The share of Nb replaced by Ta that gives NbN (I4_1md) a chosen density

The target is a density of 8.163 g/cm³ for NbN (I4_1md), within 0.300 g/cm³. The setting to vary is share of Nb replaced by Ta. Each run uses PET-OMAD-S in UPET. The settings at which a calculation may be performed are restricted to 0, 25, 50, 75 and 100 %.

The search begins at 25 %. There the value is 10.028 g/cm³.

The value is above the target. The direction is not yet known. A second run at 75 % gives 13.468 g/cm³.

Wrong direction. The next setting is 0 %, on the opposite side. Its result is 8.313 g/cm³.

The target is 8.163 g/cm³, and this is within the tolerance. We stop here.